Which of 8 crystals that contain cadmium has a mean nearest-neighbour distance of 2.79 Å, within 0.01 Å? We calculate the mean nearest-neighbour distance one candidate at a time with HSE12 in VASP 6.6.1. We start from the known mean atomic mass of all candidates:

```
candidate,structure,mean atomic mass (u)
CdAg2SnTe4,I-42m,120
HgCdTe2,P3m1,142
AlCdAsSe,R3m,73
GaCdAsSe,R3m,84
CdAg2GeTe4,I-42m,114
CdAg2SiTe4,I-42m,108
CdTe,wurtzite,120
Al2GaCd3As3Se3,Cm,77
```

We let earlier results guide the choice: for crystals that contain cadmium, the mean nearest-neighbour distance is mostly larger where the mean atomic mass is higher.

A first calculation for AlCdAsSe yields 2.48 Å. Since the value is too low, we choose CdAg2SnTe4, with a higher mean atomic mass of 120 u, and obtain 2.79 Å. The result satisfies the target 2.79 Å, so the search ends here. It takes two runs.